This section searches 8 crystals that contain gallium for a formation energy of -0.633 eV/atom, with a tolerance of 0.020 eV/atom. We compute the formation energy of one candidate after another with r2SCAN in VASP. The starting point is the mean nearest-neighbour distance of each candidate, which earlier calculations supply as follows.

| candidate | structure | mean nearest-neighbour distance (Å) |
|---|---|---|
| Al2GaSb3 | Cc | 2.662 |
| GaInAs2 | P4/mmm | 2.791 |
| NaGaSi | P4/nmm | 2.750 |
| Ga6AsN5 | P31m | 1.996 |
| Ga5InSb4As2 | P3m1 | 2.572 |
| ScV2GaO8 | P-1 | 1.812 |
| AlGaFe2Co4 | P4/nmm | 2.450 |
| Al2Ga3As5 | Imm2 | 2.453 |

For crystals that contain gallium, previous results indicate that mean nearest-neighbour distance and formation energy mostly rise together, so that a larger mean nearest-neighbour distance points to a higher formation energy. This serves as a guide in the search.

For AlGaFe2Co4, our first candidate, the calculation yields -0.349 eV/atom. Since the result exceeds the target, the next candidate has a smaller mean nearest-neighbour distance. We take Ga6AsN5 (1.996 Å) and find -0.485 eV/atom. Too high a value calls for a smaller mean nearest-neighbour distance. With 1.812 Å, ScV2GaO8 fits, and its calculation yields -2.721 eV/atom. After three runs, the search ends without a match. The results so far, together with the rule that guides the search, place the wanted crystal at a mean nearest-neighbour distance between 1.812 Å and 1.996 Å, but none of the untried candidates falls in that range. The closest result belongs to Ga6AsN5, at -0.485 eV/atom.